We seek the pressure at which the minimum direct gap of Li2Te (antifluorite) equals 3.17 eV to within 0.01 eV. The calculations use PW91 as implemented in FLEUR MaX-R8.1. Relaxation of the crystal structures had been carried out earlier, with r2SCAN. Runs are limited to 0, 0.5, 1 and 2 GPa, and no intermediate settings are available.

At 0.5 GPa, the starting point, the result is 3.23 eV. Because this is above the target and one run cannot show the trend, a second run at 0 GPa is needed. It yields 3.17 eV. This lies within the tolerance, and the search is complete after two runs in total.